The target is a density of 7.19 g/cm³ for BaZr2PbO6 (Pmm2), within 0.03 g/cm³. We calculate with PBE in GPAW to locate the biaxial strain in the (010) plane that gives it. Runs are available at -3, -1.5, 0, +1.5 and +3 % and at no other setting.

Our first run uses 0 % and returns 6.89 g/cm³.

It is known that stretching a crystal usually lowers its density. As the present result is too low, the search continues with -3 % and finds 7.18 g/cm³. The result lies within the tolerance, which ends the search after two runs.